Out of 9 crystals that contain antimony, one with an effective hole mass of 0.171 mₑ is wanted, within 0.009 mₑ. The effective hole mass of each candidate is calculated separately, with mBJ in VASP 6.6.1. All calculations used structures that had been relaxed beforehand with r2SCAN.

Previous calculations provide the band gap for all candidates, summarised here.

```
candidate           structure  band gap (eV)
Al2GaIn3Sb6              P31m            0.7
In4Sb3P                 P-43m            0.4
Ga2BSbAs2                P3m1            1.3
Al8In2Sb5P5                Cm            1.0
Al2GaInSb4              P-42m            0.9
Al12SbAs2P9                Cm            1.6
InAlSb2                   R3m            1.0
AlSbO3       cubic perovskite            1.8
Al6Sb3As2P                 Pm            1.3
```

Among crystals that contain antimony, a larger band gap has mostly gone together with a larger effective hole mass in earlier results, and the search uses this to choose the next candidate. A first calculation for In4Sb3P gives an effective hole mass of 0.080 mₑ. That is too low. A candidate with a larger band gap is needed, so Al2GaIn3Sb6 (0.7 eV) comes next and gives 0.148 mₑ. A straight line through the last two results puts the target at a band gap of about 0.8 eV. Of the candidates left, Al2GaInSb4 comes nearest, at 0.9 eV, and it gives 0.166 mₑ. Al2GaInSb4 meets the target with 0.166 mₑ, after three runs.